Calculations with r2SCAN in VASP 6.6.1 were used to find at which share of B replaced by Al the lattice parameter a of BP (zinc blende) came to 5.4460 Å, within 0.0500 Å. The settings open to the runs were limited to 0, 25, 75 and 100 %.

The search began at 25 %, which gave 4.7984 Å. Since the result was too low and a single run did not show the direction, 0 % was tried next. The value there was 4.5320 Å. The straight line through the two latest points met the target at about 86 %. At 75 %, the nearest available setting, the result was 5.2500 Å. A straight line through the last two runs reached the target at about 95 %. The nearest available setting was 100 %, which gave 5.4726 Å. With 5.4726 Å at 100 %, the target was met and the search stopped after four runs.